### Which of the bismuth-doped crystals that contain tin has the change in volume per atom we need

Among 14 bismuth-doped crystals that contain tin, the aim was to find one whose change in volume per atom is 0.56 %, give or take 0.10 %. Each candidate was calculated in turn with MACE-MPA-0, using MACE.

The candidates' distances to the site's neighbours, from calculations done earlier, are set out in this table:

| candidate | crystal structure | defect | mean distance to neighbours (Å) |
|---|---|---|---|
| SnC | P6_3mc | Bi-doped, cell of 32 atoms | 2.324 |
| Cu2ZnSnSe4 | I-42m | Bi-doped, cell of 40 atoms | 2.851 |
| SiGeSn2O8 | Cmmm | Bi-doped, cell of 24 atoms | 2.183 |
| SiGe2Sn | R3m | Bi-doped, +3% biaxial strain in the (0001) plane, cell of 28 atoms | 2.736 |
| SnPbTeS | R3m | Bi-doped, cell of 28 atoms | 3.247 |
| Si2Ge3Sn2C | R3m | Bi-doped, cell of 32 atoms | 2.701 |
| Sn2PbTeSe2 | P2_1 | Bi-doped, cell of 24 atoms | 3.125 |
| CoSn2 | I4/mcm | Bi-doped, cell of 24 atoms | 3.209 |
| GeSn3O8 | Pmmm | Bi-doped, cell of 24 atoms | 2.195 |
| CuSn2Sb3 | Cc | Bi-doped, cell of 36 atoms | 3.027 |
| SiSn | R3m | Bi-doped, cell of 32 atoms | 2.886 |
| SnSe | rock salt | Bi-doped, cell of 32 atoms | 3.006 |
| Si5Ge6Sn | P3m1 | Bi-doped, cell of 48 atoms | 2.672 |
| Ge7Sn | Pmm2 | Bi-doped, cell of 32 atoms | 2.709 |

Earlier results for bismuth-doped crystals that contain tin show that those with a larger distance to the site's neighbours mostly have a smaller change in volume per atom, and I used that to guide the choice.

Bi-doped Sn2PbTeSe2 was calculated first and gave a change in volume per atom of 0.12 %. With the result too low, I turned to Bi-doped SnSe, which has a smaller distance to the site's neighbours (3.006 Å), and obtained 0.66 %. So this is the crystal in question, and the search ended after two runs.